The task: find one of 11 point defects in crystals that contain aluminium whose defect formation energy is 9.30 eV, within 0.30 eV. We calculate candidates one by one with PBEsol in Quantum ESPRESSO.

Earlier calculations give the outward shift of the neighbours of each candidate. The table lists them.

| candidate | crystal structure | defect | mean outward shift of neighbours (Å) |
|---|---|---|---|
| AlGa2InO6 | R3 | In vacancy, cell of 39 atoms | 0.11 |
| Ti2AlN | P6_3/mmc | Ti vacancy, cell of 31 atoms | 0.07 |
| Al4CuRu | R-3m | Cu-on-Ru antisite, cell of 24 atoms | 0.02 |
| Al3InN4 | P3m1 | Al vacancy (site 5 of 6), cell of 47 atoms | 0.29 |
| ZrAl2 | P6_3/mmc | Zr vacancy, cell of 35 atoms | 0.01 |
| Al2CuRh | Pmm2 | Rh vacancy (site 3 of 3), cell of 23 atoms | −0.10 |
| ZnAl2O4 | spinel | Zn vacancy, cell of 27 atoms | 0.09 |
| TiNb2Al9 | C2/m | Al vacancy (site 2 of 5), cell of 35 atoms | −0.06 |
| Sc3AlN4 | Pmmm | Sc-on-Al antisite, +0.75% biaxial strain in the (100) plane, cell of 32 atoms | 0.06 |
| Na2AlCoO4 | C2/m | O vacancy (next to 2 Al and 1 Co), cell of 31 atoms | 0.02 |
| LiAlO2 | R-3m | Li vacancy, cell of 27 atoms | 0.05 |

The choice follows a trend from earlier results for point defects in crystals that contain aluminium: a larger outward shift of the neighbours mostly comes with a higher defect formation energy.

Candidate one is the Zr vacancy in ZrAl2. The calculation gives 1.51 eV. Below the target. Next comes the Al vacancy in Al3InN4, with a larger outward shift of the neighbours of 0.29 Å. It gives 9.14 eV. That matches the target of 9.30 eV, and we stop here after two runs.